# Screening crystals of space group P4/mbm for a target value of band gap

Among 13 crystals of space group P4/mbm, we look for one whose band gap comes to 3.8 eV within 0.1 eV, calculating the band gap with PBE in CP2K for one candidate after another.

For each of the candidates, the formation energy has been determined in previous calculations. The values are as follows.

```
candidate  formation energy (eV/atom)
NaNbO3                        -2.5035
Zr3Ga2                        -0.5561
NaTaO3                        -2.7312
Sc2Au2Sn                      -0.7657
Y2TiGe2                       -0.7437
GaTlTeSe                      -0.4732
Sr2HfSnO6                     -2.7670
SrHfO3                        -3.4264
Hf2AlNi2                      -0.6499
Y2AgGe2                       -0.7405
Zr2InNi2                      -0.5351
Sr2ZrHfO6                     -3.3662
Sr2TiSnO6                     -2.6100
```

Earlier results for crystals of space group P4/mbm show that those with a higher formation energy mostly have a smaller band gap. This guides the choice among the candidates.

Taking Y2AgGe2 as the first candidate, we obtain a band gap of 0.0 eV.

To raise the result, a crystal with a lower formation energy is chosen, namely Sr2ZrHfO6 at -3.3662 eV/atom, and it yields 3.8 eV.

This is the crystal that was sought, and the search ends here.